This section searches 15 crystals of space group Imm2 that contain oxygen for a band gap of 4.39 eV within 0.20 eV, calculating one candidate after another with r2SCAN in the unnamed plane-wave code.

For each candidate, the formation energy is available from earlier calculations. The values are these:

| candidate | formation energy (eV/atom) |
|---|---|
| ZrSiGeSnO8 | -2.4286 |
| Zn2CdWO6 | -1.5931 |
| Al2W2S7O | -0.9030 |
| SrHfGa2O6 | -2.7068 |
| TiSiGeSnO8 | -2.3859 |
| MgZn4O5 | -1.8689 |
| BaSrHf2O6 | -3.6405 |
| Ba3In2Se3O3 | -1.8195 |
| Sr2CdWO6 | -2.5665 |
| Si2GeSnO8 | -2.2544 |
| BaSrPb2O6 | -1.9126 |
| CuSiO3 | -1.8747 |
| BaSrZr2O6 | -3.5852 |
| YScAl2O6 | -3.5492 |
| MgZn2O3 | -2.0323 |

The choice is guided by earlier results for crystals of space group Imm2 that contain oxygen, in which a higher formation energy was mostly accompanied by a smaller band gap. Run 1: ZrSiGeSnO8, 2.76 eV. Too low. Next: YScAl2O6, with a lower formation energy (-3.5492 eV/atom). Result: 4.36 eV. With this result the crystal matches the target of 4.39 eV within the tolerance, and the search stops.